Which biaxial strain in the (001) plane gives W2MoSi6 (C222) a strain normal to the plane of 0.48 %, within 0.07 %? Calculations with PBE in VASP will tell us. Here the choice is fixed in advance: a run is possible at -1, -0.5, +0.5 and +1 % and at no other setting.

Starting with +1 %, the result is -0.64 %. So far the result is too low. We know that a crystal that is stretched in a plane usually gets thinner across it. That points us to +0.5 %, which comes out at -0.32 %. We moved toward the target but fell short. Continuing in the same direction to -1 % gives 0.68 %. A linear estimate from the last two runs points to about -0.70 %. Taking the nearest available setting, -0.5 %, we get 0.34 %. So the search ends without a hit. -1 % and -0.5 % are neighbours, and 0.48 % falls between their results, but neither is within the tolerance. The closer one is -0.5 %, at 0.34 %. A straight line between the two reaches 0.48 % at about -0.71 %.